Using MS-PBEl in VASP, we seek the share of Ga replaced by Al for which the refractive index at 193 nm of Ga2TeSeS (Cc) comes to 1.896, allowing a tolerance of 0.010. The calculations start from structures that had already been relaxed with r2SCAN. Because the runs could be performed only at 0, 25, 50, 75 and 100 %, the search for the wanted value is restricted to these settings.

The first run, at 75 %, gives 2.116. The result lies above the target, and with only one run the direction is unknown, so a second run follows at 25 %, giving 1.980. The last step went the right way but not far enough, so the next run is at 0 %, further on. It gives 1.889. This lies within the tolerance, so the search ends here.